The aim is to find the biaxial strain in the (10-10) plane at which Zn3CdS4 (P3m1) attains a band gap of 1.45 eV, to within 0.01 eV. Calculations with PBE in the unnamed code provide the answer. We restrict the runs to -0.75, 0, +0.75 and +1.5 %, and no intermediate settings are computed.

A first run at +1.5 % returns 1.37 eV. The initial run, at the extreme setting, undershoots. Since nothing lies further out, the search continues inward with 0 %, which returns 1.53 eV.

The linear estimate from the last two runs points to about +0.75 %. We run the nearest available setting, +0.75 %, and obtain 1.45 eV. This is within the tolerance of the target value, so the search ends.